Our question concerns WMo2 (Fmmm): what biaxial strain in the (100) plane brings its density to 13.37 g/cm³, give or take 0.03 g/cm³? To find out, we run EAM calculations in LAMMPS. You are limited to the settings -2, -1, 0, +1 and +2 %, and no runs can be made at values in between.

We begin with a run at 0 %, which gives 13.20 g/cm³. Since the value is too low and stretching a crystal usually lowers its density, there is no need to test settings on the other side. The next run, at -2 %, produces 13.51 g/cm³.

Fitting a straight line through the last two runs, we expect the target at about -1.1 %, so the next run is at -1 %, the nearest possible setting. It gives 13.36 g/cm³. Since the value now falls within the tolerance, no further runs are needed, and the search finishes after three runs.